Using GLLB-SC in GPAW 26.7.0, the pressure was adjusted from run to run to bring the minimum direct gap of LiCl (rock salt) to 11.05 eV, within 0.03 eV. All structures were relaxed with r2SCAN in an earlier step, and were not relaxed again for these calculations. The available settings are limited to 0, 1.5, 3, 4.5 and 6 GPa.

A first calculation at 0 GPa returns 10.54 eV. An undershoot at the very first run, which used the outermost setting, leaves a single direction open. Moving one step in that direction, to 1.5 GPa, gives 10.75 eV. A straight line through the last two runs reaches the target at about 3.6 GPa. The nearest available setting is 3 GPa, which gives 11.04 eV. The result falls within the tolerance, which completes the search.

For reference, the runs are summarised below in the order in which they were performed.

| pressure (GPa) | minimum direct gap (eV) |
|---|---|
| 0 | 10.54 |
| 1.5 | 10.75 |
| 3 | 11.04 |